Ru (hcp): reaching a target lattice parameter c by varying the share of Ru replaced by Co

We want to find the share of Ru replaced by Co at which the lattice parameter c of Ru (hcp) reaches 4.294 Å, within 0.001 Å. To answer this, we run SevenNet-l3i5 calculations in SevenNet 0.13.0. Keep in mind that runs are possible at 0, 2.78, 4.17 and 6.25 % and at no other settings.

A first run at 0 % gives a value of 4.307 Å. Too high at the first, end-of-range setting. That leaves settings on one side only. The next, 4.17 %, gives 4.294 Å. The result is within the tolerance of the target value, so no further runs are needed. In total the search took two runs.